For WS2 (single layer), we look for the share of W replaced by Ta that brings the lattice parameter a to 3.29 Å, within 0.01 Å. Each setting is calculated with PET-MAD-S 1.6, using UPET 0.3.1. The calculations are limited to 0, 33.3, 66.7 and 100 %, and no other settings are possible.

Run 1 is at 33.3 %. It gives 3.24 Å. This is too low, and one run does not show which way to go, so a second run is made at 66.7 %. It gives 3.29 Å. With this, the target 3.29 Å is met within the tolerance. The search is complete.